**Al3AsPN (P3m1): steering its mean nearest-neighbour distance with the strain along [0001] under uniaxial stress**

At which strain along [0001] under uniaxial stress does the mean nearest-neighbour distance of Al3AsPN (P3m1) reach 2.149 Å, to within 0.001 Å? Calculations with PET-OMat-S+D3(BJ) in UPET 0.3.1 answer the question. The available runs cover -2.4, -1.2, 0, +1.2 and +2.4 % and nothing in between.

We start at -1.2 % and obtain 2.138 Å.

The value so far is too low. Since stretching a crystal usually moves its atoms apart, the next setting to try is 0 %, which gives 2.142 Å.

A straight line through the last two runs reaches the target at about +2.1 %. The nearest available setting is +2.4 %, which gives 2.149 Å.

This lies close enough to the target to end the search.